Using PBE+D3(BJ) in the unnamed code, I searched for the pressure at which InCuCl4 (P2/m) has a volume per atom of 21.13 Å³, with a tolerance of 0.20 Å³. For this part of the report, the only settings that could be modelled were 0, 2, 4 and 8 GPa.

Starting at 0 GPa gives a value of 22.96 Å³.
It is known that pressure lowers the volume per atom. As the result up to this point was too high, this pointed towards 2 GPa, which gave 21.21 Å³.
Since this is within the tolerance, the search stopped at this point, having taken two runs.